At which pressure does AlGa5Sb6 (P3m1) attain a mean nearest-neighbour distance of 2.618 Å, within 0.004 Å? The question was addressed by a series of MACE-MPA-0 calculations in MACE. Only the settings 0, 1.5, 3, 4.5 and 6 GPa can be used for the runs.

The search was started at 6 GPa, where a value of 2.600 Å was obtained.

As the result is too low and pressure usually brings the atoms closer together, the search was moved accordingly. With 3 GPa, 2.637 Å was obtained.

From a straight line through the last two points, the target is expected at approximately 4.5 GPa, so the nearest available setting, 4.5 GPa, was used next, giving 2.618 Å.

The target of 2.618 Å is thereby met within the tolerance, and the search was stopped.